Work function of Al3Ag (R-3m) as a function of thickness of a film with (010) faces

Question: at which thickness of a film with (010) faces does the work function of Al3Ag (R-3m) reach 4.439 eV, within 0.020 eV? We answer this with PBEsol calculations in VASP 6.6.1. The list of possible settings is fixed: 4.3, 5.8, 7.2 and 8.7 Å. Runs at other settings are not possible.

The first run, at 7.2 Å, gives 4.152 eV. We are below the target. With one point the direction is unclear, so the next run is at 5.8 Å. It yields 4.219 eV. Not far enough yet. Continuing in the same direction, we try 4.3 Å. This gives 4.446 eV. That is within the tolerance of the target. The search ends here.